At which share of Ti replaced by Zr does the lattice parameter a of TiO2 (I4_1/amd) reach 3.95 Å, within 0.01 Å? We answer this with calculations using MACE-MPA-0 in MACE. Runs are available at 0, 25, 50, 75 and 100 % and at no other settings.

Our starting point is 100 %, which gives 4.08 Å. The value from the first run, made at the end of the range, is too high. The remaining settings all lie on one side, so 50 % comes next. It yields 3.95 Å. That result is close enough to 3.95 Å, and we can stop.